Among 11 lead-doped crystals, we look for one with a substitution energy of 0.591 eV within 0.080 eV, calculating the substitution energy with PET-OMat-S in UPET for one candidate at a time. For each candidate, the distance to the site's neighbours is already known from earlier calculations:

| candidate | crystal structure | defect | mean distance to neighbours (Å) |
|---|---|---|---|
| AlGaBiSb | P3m1 | Pb-doped, +0.75% biaxial strain in the (0001) plane, cell of 36 atoms | 3.00 |
| InCuTe2 | I-42d | Pb-doped, cell of 32 atoms | 3.05 |
| Al6CoAg3 | P3m1 | Pb-doped, cell of 30 atoms | 2.59 |
| Nb | bcc | Pb-doped, cell of 32 atoms | 2.97 |
| In2Si2O7 | C2/m | Pb-doped, cell of 33 atoms | 2.40 |
| Li3N | P6/mmm | Pb-doped, cell of 32 atoms | 2.54 |
| Al2GaInN4 | P-42m | Pb-doped, cell of 32 atoms | 2.18 |
| ZnSnF6 | Pm | Pb-doped, cell of 32 atoms | 2.14 |
| AlGaIn3Sb5 | R3m | Pb-doped, cell of 40 atoms | 2.96 |
| Bi3SbTe6 | – | Pb-doped, sheet, cell of 20 atoms | 3.24 |
| BaF2 | fluorite | Pb-doped, cell of 24 atoms | 2.65 |

Among lead-doped crystals, a larger distance to the site's neighbours mostly goes with a lower substitution energy, according to earlier results. The search uses this to pick the next candidate. We begin with Pb-doped AlGaIn3Sb5, which gives 0.716 eV. To bring the result down, we take a crystal with a larger distance to the site's neighbours, namely Pb-doped AlGaBiSb at 3.00 Å. Its result is 0.661 eV. This crystal is the one the search looks for, so it ends here.